Among 10 crystals that contain potassium, we want one whose mean nearest-neighbour distance is 2.4065 Å, within 0.0300 Å. The mean nearest-neighbour distance comes from PBEsol calculations in Quantum ESPRESSO 7.5, one crystal at a time.

For every candidate, the mean atomic mass is known in advance. Here it is.

| candidate | mean atomic mass (u) |
|---|---|
| K2CaC2O6 (R-3m) | 21.7 |
| KLaZr2O6 (I-42m) | 45.6 |
| KCu3O2 (R-3m) | 43.6 |
| K2CO3 (P6_3/mcm) | 23.0 |
| K2TaNbO6 (Fm-3m) | 44.8 |
| KYMgN2 (P-4m2) | 36.1 |
| KCaCO3F (P-6m2) | 22.6 |
| K2Li2TeS (Imma) | 42.0 |
| KZr2AlO6 (P4/mmm) | 34.5 |
| KCoO2 (R-3m) | 32.5 |

Among crystals that contain potassium, the mean nearest-neighbour distance is mostly larger where the mean atomic mass is higher. This is known from earlier results. We choose candidates with it in mind.

For KCoO2, the first candidate, the mean nearest-neighbour distance is 2.1008 Å. The result is too low, so we go to a higher mean atomic mass. The next candidate is K2Li2TeS (mean atomic mass 42.0 u). We get 2.8165 Å. A straight line through the last two results puts the target at a mean atomic mass of about 36.6 u. Of the crystals left, KYMgN2 comes nearest, with 36.1 u. It gives 2.3975 Å. This value is close enough to 2.4065 Å. We have found our crystal.